Question: which of 9 crystals of space group R3m reaches a minimum optical phonon frequency of 39.31 cm⁻¹, within 1.00 cm⁻¹? I compute candidates one by one using SevenNet-0+D3(BJ) in SevenNet.

Known values of the mean atomic mass for the candidates:

\begin{tabular}{lr}
\hline
candidate & mean atomic mass (u) \\
\hline
MnCdTe2 & 105.6 \\
Sb2Te2S & 106.2 \\
Sc2Sb2Te5Se & 105.0 \\
Zn5Te2Se2S & 77.2 \\
MnCdSe2 & 81.3 \\
InSe & 96.9 \\
GaSe & 74.3 \\
MnCdS2 & 57.9 \\
Cd2SeS & 84.0 \\
\hline
\end{tabular}

Among crystals of space group R3m, a higher mean atomic mass has mostly gone with a lower minimum optical phonon frequency in earlier results. This guides which candidate I try next. My first run is for MnCdS2. The minimum optical phonon frequency is 54.20 cm⁻¹. That is too high, so I turn to a crystal with a higher mean atomic mass: Zn5Te2Se2S, at 77.2 u. It gives 30.18 cm⁻¹. A straight line through the last two results puts the target at a mean atomic mass of about 69.9 u. Of those left, GaSe comes nearest (74.3 u), and it gives 40.28 cm⁻¹. It matches the target of 39.31 cm⁻¹, and I stop after three runs.